## Setting the electron affinity of Ga2In3P5 (C2) through the choice of thickness of a film with (100) faces

At which thickness of a film with (100) faces does the electron affinity of Ga2In3P5 (C2) reach 3.325 eV, within 0.006 eV? r2SCAN calculations in VASP answer this. You can run the calculation at 4.5, 9, 13.5 and 18 Å, but at no other setting.

Starting point: 4.5 Å, giving 4.375 eV. Since the first run, at an extreme setting, came out too high, the search can only move in one direction. 9 Å is next and yields 3.394 eV. Right direction, too small a step. The next run is further on, at 13.5 Å, and gives 3.343 eV. The target is still not reached after a step in the right direction, so the next run is at 18 Å: 3.327 eV. That meets the target 3.325 eV within the tolerance. Search complete after four runs.